### Solving for the strain along [100] under uniaxial stress at which Zn4Hg4Se3S5 (Cm) reaches a target mean nearest-neighbour distance

We seek the strain along [100] under uniaxial stress at which Zn4Hg4Se3S5 (Cm) has a mean nearest-neighbour distance of 2.450 Å, within 0.001 Å. The calculations use MACE-MPA-0 in MACE. The available settings are 0, +1, +2 and +3 %. No others can be used.

First run: at 0 %, the value is 2.441 Å. The value so far is too low. We know that stretching a crystal usually moves its atoms apart. The next setting is therefore +1 %. It gives 2.444 Å. Draw a straight line through the last two points. It meets the target near +3.0 %. At +3 %, the closest setting, we get 2.450 Å. The target of 2.450 Å is met within the tolerance. The search stops here.